# Crystals of space group I4/mmm that contain fluorine: selection by net spin moment per atom

This report covers a search among 13 crystals of space group I4/mmm that contain fluorine for a net spin moment per atom of 0.421 μB within 0.030 μB. Each candidate is calculated separately with PBEsol in VASP 6.6.1.

The mean nearest-neighbour distance of each candidate is known from earlier calculations and is listed below.

| candidate | mean nearest-neighbour distance (Å) |
|---|---|
| Rb3CoF6 | 2.15 |
| MnAg2F4 | 2.08 |
| Ba2Fe2Se2OF2 | 2.43 |
| Rb3CrF6 | 2.14 |
| K2CrF4 | 2.18 |
| Ba2Ni2S2OF2 | 2.37 |
| Ba2Co2S2OF2 | 2.38 |
| Ba2Fe2S2OF2 | 2.40 |
| Rb3FeF6 | 2.17 |
| Na2MnF4 | 2.08 |
| MnIn2F4 | 2.23 |
| CrIn2F4 | 2.23 |
| Rb3MnF6 | 2.18 |

Earlier results for crystals of space group I4/mmm that contain fluorine show that those with a larger mean nearest-neighbour distance mostly have a larger net spin moment per atom. This guides the choice of candidates. The first candidate is Na2MnF4. Its net spin moment per atom comes out as 0.000 μB. Too low. Moving to a larger mean nearest-neighbour distance, MnIn2F4 (2.23 Å) is calculated and yields 0.714 μB. A straight line through the two latest points meets the target near a mean nearest-neighbour distance of 2.17 Å, so Rb3FeF6 (2.17 Å) is chosen. Result: 0.500 μB. A straight line through the last two results puts the target at a mean nearest-neighbour distance of about 2.15 Å. Of the remaining candidates, Rb3CoF6 (2.15 Å) is nearest. It gives 0.398 μB. Rb3CoF6 meets the target with 0.398 μB, after four runs.